The density of LuYAl2O6 (R32) was to be brought to 7.068 g/cm³, within 0.009 g/cm³, by choice of the pressure. The runs used r2SCAN in VASP. The set of settings was fixed in advance at 0, 1.5, 3 and 6 GPa, so runs could be made at these values only.

A first run at 0 GPa gave 6.880 g/cm³. With the value so far too low, the search moved to the side indicated by the physics, because pressure raises the density. The run at 1.5 GPa gave 6.928 g/cm³. The last two runs, joined by a straight line, met the target near 5.9 GPa. The next run used 6 GPa, as near as was available, and gave 7.065 g/cm³. This was within the tolerance, and the search ended after three runs.